**Selection of crystals that contain boron by effective electron mass**

The objective is to find, among 11 crystals that contain boron, a crystal whose effective electron mass is 0.554 mₑ within 0.010 mₑ. Each candidate is calculated separately with optB88-vdW in CP2K 2026.2.

The following table summarises the minimum direct gap of the candidates, taken from earlier calculations.

\begin{tabular}{lr}
\hline
candidate & minimum direct gap (eV) \\
\hline
CaSnB2O6 (R-3) & 4.0 \\
B2PN (Cmm2) & 1.5 \\
BN (P6\_3/mmc) & 3.7 \\
AlB3As2N2 (Pmm2) & 1.1 \\
BAs (zinc blende) & 3.4 \\
B2PN (P-6m2) & 0.6 \\
AlInB2N4 (P3m1) & 0.6 \\
AlB3P2N2 (Pmm2) & 1.5 \\
AlB7P8 (Pmm2) & 0.7 \\
Al3BAs2P2 (P3m1) & 0.6 \\
AlB7As8 (Pmm2) & 0.6 \\
\hline
\end{tabular}

Earlier results for crystals that contain boron show that those with a larger minimum direct gap mostly have a larger effective electron mass. This guides the choice of the next candidate.

The initial candidate is BAs, which gives 0.306 mₑ. The result lies below the target, so CaSnB2O6 is taken next because of its larger minimum direct gap of 4.0 eV. It gives 0.726 mₑ. The linear estimate based on the last two results corresponds to a minimum direct gap of approximately 3.8 eV. The next candidate is therefore BN, with 3.7 eV, which gives 0.547 mₑ. The search is therefore complete, with this crystal as the result after three runs.